**A search of crystals of space group Amm2 by minimum direct gap**

Among 10 crystals of space group Amm2, I searched for one with a minimum direct gap of 0.4 eV, within 0.1 eV. The calculations used r2SCAN in VASP 6.6.1, one candidate per run.

From earlier calculations we have the volume per atom for each candidate:

```
candidate,volume per atom (Å³)
B4AsP3,12.14
NaScHf2O6,13.47
Zr2HfTiO8,10.88
BaSrTi2O6,12.46
Zr3HfS8,20.67
BaHf2PbO6,14.30
Si7Ge,20.40
Ga3InAs4,24.16
Ba3SnO4,20.22
Ti2SnPbO6,12.65
```

For crystals of space group Amm2, earlier results link the two properties in opposite directions. Those with a larger volume per atom mostly have a smaller minimum direct gap. I picked candidates on that basis.

1. I started with BaSrTi2O6, which gives 2.6 eV.
2. Too high, so I picked Ba3SnO4, whose volume per atom is larger at 20.22 Å³. Its result is 2.8 eV.
3. With Ba3SnO4, the rule of thumb failed. Other factors besides volume per atom matter here. To bring the value down, we choose a crystal with a larger volume per atom, namely Ga3InAs4 (24.16 Å³). The result is 0.4 eV.

That matches the target of 0.4 eV. The search ends with this crystal, after three runs.